The question was which of these 11 crystals of space group P4_2/mnm reaches a band gap of 5.838 eV, give or take 0.100 eV. I worked through them one by one with HSE06@PBE in GPAW. The crystal structures I started from were relaxed with PBE.

I already had the mean atomic mass for all of them:

```json
[
  {"candidate": "ZnSe", "mean atomic mass (u)": 72.2},
  {"candidate": "SiO2", "mean atomic mass (u)": 20.0},
  {"candidate": "In3Ru", "mean atomic mass (u)": 111.4},
  {"candidate": "GeO2", "mean atomic mass (u)": 34.9},
  {"candidate": "HfO2", "mean atomic mass (u)": 70.2},
  {"candidate": "MgO", "mean atomic mass (u)": 20.2},
  {"candidate": "SrLi4B2O6", "mean atomic mass (u)": 17.9},
  {"candidate": "BeSe", "mean atomic mass (u)": 44.0},
  {"candidate": "MgTa2O6", "mean atomic mass (u)": 53.6},
  {"candidate": "Ta2ZnO6", "mean atomic mass (u)": 58.1},
  {"candidate": "SnO2", "mean atomic mass (u)": 50.2}
]
```

For crystals of space group P4_2/mnm, previous results suggest that a higher mean atomic mass tends to mean a smaller band gap, and I picked candidates accordingly.

I began with MgO and found a band gap of 4.935 eV. That was too low. I tried SrLi4B2O6 next, with a mean atomic mass of 17.9 u, which is lower, and found 5.832 eV. That makes this the crystal I was after, matching 5.838 eV closely enough.